The shear modulus is to be calculated, candidate by candidate, for 11 crystals that contain zirconium until one matches 156.2 GPa within 4.0 GPa. All runs use PET-MAD-S 1.6 in UPET 0.3.1.

For each candidate, the formation energy is known from earlier calculations and is listed below.

| candidate | structure | formation energy (eV/atom) |
|---|---|---|
| Zr2VN3 | P-6m2 | −1.374 |
| ZrNbMo2 | P2/m | 0.050 |
| Zr2Nb3C2N3 | I4mm | −1.220 |
| Zr3CN2 | Immm | −1.729 |
| Zr4Al2CN | P-3m1 | −0.990 |
| Zr2NbSiN2 | Cm | −0.928 |
| Zr3WSi4 | Pm | −0.707 |
| ZrHfSiGe | Pm | −0.839 |
| Zr3Ge3N8 | R-3m | −0.747 |
| Zr8CN7 | C2/m | −1.886 |
| ZrTaNb2N4 | R3m | −1.317 |

Guided by earlier results for crystals that contain zirconium, in which the shear modulus is mostly lower where the formation energy is higher, the search proceeds accordingly. The search begins with ZrTaNb2N4. Its calculated shear modulus is 99.2 GPa. The value is too low. Next comes Zr3CN2, with a lower formation energy of −1.729 eV/atom, giving 154.9 GPa. This is the crystal sought, and the search ends after two runs.